# Searching among films that contain oxygen for a given ionisation energy

Here the question is which crystal among 10 films that contain oxygen reaches an ionisation energy of 6.71 eV, within 0.09 eV. We calculate the ionisation energy candidate by candidate with PBE in VASP 6.6.1. Earlier calculations already give the mean nearest-neighbour distance for each candidate, as listed in the following table.

```
candidate       crystal structure    film  mean nearest-neighbour distance (Å)
YZnAsO(100)                P4/nmm   4.0 Å                                2.283
KSbO3(11-20)                  R-3   5.5 Å                                2.080
MgZn3O4(010)                 Amm2   7.9 Å                                1.908
MgNiO2(10-10)                R-3m   3.5 Å                                1.991
HfGeO4(100)                 I-4m2   7.7 Å                                1.878
SnSiO4(100)                  P2_1   9.3 Å                                1.701
LaTi2TaO8(100)              I-4m2   7.1 Å                                1.877
Mg3ZnO4(100)               I4/mmm   4.3 Å                                2.121
YClO(100)                  P4/nmm   5.9 Å                                2.347
RbAlO2(010)                Pna2_1  11.9 Å                                2.028
```

Earlier results for films that contain oxygen show that those with a larger mean nearest-neighbour distance mostly have a lower ionisation energy, and we use this to guide the choice of candidates.

The first candidate is SnSiO4(100), and the calculation gives 8.12 eV. Since we are above the target, the next candidate should have a larger mean nearest-neighbour distance. We choose MgZn3O4(010), whose mean nearest-neighbour distance is 1.908 Å, and get 5.85 eV. From the last two results, a linear estimate gives a mean nearest-neighbour distance of roughly 1.830 Å. Among the candidates left, LaTi2TaO8(100) is nearest with 1.877 Å. The result is 6.81 eV. Too high. A crystal with a larger mean nearest-neighbour distance should bring us closer, so we try HfGeO4(100) with 1.878 Å, which gives 6.66 eV. This matches the target of 6.71 eV, so the search stops after four runs.